## Worked exercise: searching crystals that contain silicon for a given density

Problem: which of 11 crystals that contain silicon has a density of 4.89 g/cm³, within 0.10 g/cm³? We calculate the density one candidate at a time, with r2SCAN in VASP 6.6.1.

For all candidates, the mean atomic mass is known in advance. The values are as follows.

| candidate | mean atomic mass (u) |
|---|---|
| Ti4Si3Ge (P2/m) | 44 |
| CaPd2Si2 (I4/mmm) | 62 |
| VMo3Si4Ge4 (Imm2) | 62 |
| Si3Pb5C2 (Cm) | 114 |
| HfMoSi2 (Pmm2) | 83 |
| TiW3Si5 (Cm) | 82 |
| SiGeSn4P8 (Pm) | 59 |
| ZrHf2SiO8 (Cmmm) | 50 |
| SiGe3Sn4 (Cm) | 90 |
| Si3Sn2C3 (Cm) | 45 |
| CoNiSi (P6_3/mmc) | 49 |

Among crystals that contain silicon, a higher mean atomic mass mostly goes with a higher density. This is known from earlier results. It helps us choose the next candidate.

First we take CaPd2Si2. Its density is 5.90 g/cm³. That value is too high. A lower mean atomic mass should help, so we try ZrHf2SiO8 (50 u). The result is 7.43 g/cm³. For ZrHf2SiO8, the value went the wrong way. So the mean atomic mass does not fully determine the outcome. The search goes on. We are above the target. We therefore move to a lower mean atomic mass. The candidate Ti4Si3Ge has 44 u and gives 4.86 g/cm³. The tolerance is met. We have found the crystal after three runs.